To identify a crystal with a volume per atom of 15.07 Å³ (tolerance 0.20 Å³) among 11 crystals that contain yttrium, r2SCAN calculations were run in the unnamed code for one candidate at a time.

Known values of the mean atomic mass for all candidates were as follows.

| candidate | structure | mean atomic mass (u) |
|---|---|---|
| YAlGa4N6 | Cm | 39.90 |
| YIr2 | cubic Laves | 157.78 |
| Y2ZrSiO7 | Cm | 37.19 |
| Y2Sc5InN8 | P4/mmm | 39.34 |
| YIn3N4 | Cmmm | 61.17 |
| La2YCu3O6 | C2/m | 54.45 |
| YB2 | P6/mmm | 36.84 |
| LuY3O6 | Cm | 53.77 |
| YInCdO4 | R3m | 54.30 |
| YScGaN3 | C2/c | 40.93 |
| Y3ZnN | Pm-3m | 69.22 |

The choice was guided by earlier results for crystals that contain yttrium, in which a higher mean atomic mass mostly went with a larger volume per atom.

1. Starting with YScGaN3, we obtained 12.00 Å³.
2. The next candidate, Y3ZnN, was chosen for its higher mean atomic mass of 69.22 u, because the previous value was too low. It gave 21.63 Å³.
3. From the last two results, a straight line indicated a mean atomic mass of about 49.95 u. Of the crystals not yet calculated, LuY3O6 (53.77 u) was closest and gave 13.32 Å³.
4. According to a linear estimate, the target corresponded to a mean atomic mass of about 57.02 u. The next candidate was La2YCu3O6 (54.45 u), which gave 17.12 Å³.
5. The next candidate, YInCdO4, was chosen for its lower mean atomic mass of 54.30 u, because the previous value was too high. It gave 15.12 Å³.

This crystal met the requirement, and the search ended after five runs.